Using r2SCAN in VASP 6.6.1, we determine at which share of C replaced by Si the lattice parameter a of Nb2CN (Amm2) comes to 6.4172 Å, within 0.0600 Å. For this question, results exist at 0, 33.3, 66.7 and 100 % only.

The first run, at 33.3 %, gives 5.9805 Å. That lies too low. To learn which way the value moves, a second run is made at 100 %. It gives 6.9681 Å.

From the last two runs, a linear estimate places the target at roughly 63 %. The next run is at 66.7 %, the closest available setting, and yields 6.3805 Å. This is within the tolerance, so the search ends here.

The following table gathers the runs from the text above, kept in the order in which they were done.

| share replaced (%) | a (Å) |
|---|---|
| 33.3 | 5.9805 |
| 100 | 6.9681 |
| 66.7 | 6.3805 |